The question here is at which biaxial strain in the (010) plane the strain normal to the plane of Zn2NiCu (Pmmm) reaches 2.2 %, within 0.4 %. I answer it with calculations using PET-OMat-S in UPET 0.3.1. The setup allows runs at -2.4, -1.2, +1.2 and +2.4 %, with no settings in between or beyond these.

Starting at +1.2 %, the calculation gives -1.9 %.

So far the result is too low. It is known that a crystal that is stretched in a plane usually gets thinner across it. That points to -1.2 % as the next setting, and it gives 2.1 %.

The result is within the tolerance, so no further runs are needed. The search took two runs in total.